Task: find the share of Al replaced by Ga at which ZrHf2Al (Pmm2) has a density of 9.35 g/cm³ (tolerance 0.05 g/cm³). Calculations are run with PET-OMat-S in UPET 0.3.1. Runs are possible only at the following settings: 0, 25, 50, 75 and 100 %.

The first run is made at 75 %. Result: 10.09 g/cm³. Above target. To learn the direction, 100 % is tried next: 10.34 g/cm³. The last two runs, joined by a straight line, put the target near 1 %. At 0 %, the nearest available setting, 9.36 g/cm³ is obtained. The value is within the tolerance, and the search was stopped here, after three runs.